# Selection of a crystal from crystals of two elements by its Young's modulus

The question is which of 14 crystals of two elements has a Young's modulus of 47.2 GPa, within 8.0 GPa. The Young's modulus is calculated for one candidate at a time with PET-OMat-S in UPET 0.3.1.

Earlier calculations provide mean nearest-neighbour distance for all candidates, as summarised below.

| candidate | structure | mean nearest-neighbour distance (Å) |
|---|---|---|
| Mg7Cd | P-6m2 | 3.147 |
| Na2Pt | P6_3/mmc | 2.926 |
| Si4Sn | C2/m | 2.403 |
| CdS | wurtzite | 2.570 |
| V2S5 | C2/c | 2.190 |
| ThGa | Cmcm | 2.891 |
| WC | WC type | 2.211 |
| Ti2W5 | C2/m | 2.723 |
| Hf2Ag | Cmcm | 3.004 |
| NiF2 | P4_2/mnm | 2.023 |
| Al3Rh | R-3m | 2.623 |
| SrSi2 | I4_1/amd | 2.611 |
| GaAs | NiAs type | 2.704 |
| Ta2B | CdI2 type | 2.261 |

Earlier results for crystals of two elements indicate that those with a larger mean nearest-neighbour distance mostly have a lower Young's modulus, and the choice was guided by this.

Al3Rh was calculated first and gives 140.0 GPa. To bring the result down, ThGa was tried, having a larger mean nearest-neighbour distance of 2.891 Å. It gives 92.4 GPa. The linear estimate based on the last two points gives a mean nearest-neighbour distance of about 3.145 Å. Among the candidates not yet calculated, Mg7Cd is closest at 3.147 Å. It gives 49.9 GPa. With the target of 47.2 GPa matched within tolerance, the search ends at this crystal after three runs.